## Crystals that contain nitrogen screened by minimum direct gap

This search looked among 11 crystals that contain nitrogen for one with a minimum direct gap of 0.41 eV, within 0.09 eV. Candidates were calculated one after another using revTPSS in VASP 6.6.1.

Earlier calculations had already given the volume per atom for every candidate, as shown in the following table.

| candidate | volume per atom (Å³) |
|---|---|
| Sc3AlInN5 (R3m) | 11.152 |
| GaN (NiAs type) | 9.689 |
| GaN (zinc blende) | 11.510 |
| Al2In3BN6 (Cm) | 12.215 |
| MgCN2 (R-3m) | 10.977 |
| GaAlN2 (P-4m2) | 11.012 |
| YAlGaN3 (Imm2) | 11.033 |
| Ge3N4 (Fd-3m) | 10.246 |
| Sc3GaIn4N8 (P3m1) | 14.856 |
| Sc3In2N5 (I4/mmm) | 12.025 |
| InAlN2 (R3m) | 13.091 |

For crystals that contain nitrogen, earlier results indicated that the minimum direct gap is mostly smaller where the volume per atom is larger. This was used to pick candidates. The search began with GaAlN2, whose minimum direct gap came out as 2.68 eV. Being too high, this pointed to a crystal with a larger volume per atom. The choice was InAlN2, with 13.091 Å³, and it gave 0.35 eV. This crystal satisfied the target within the tolerance, and no further candidates were checked.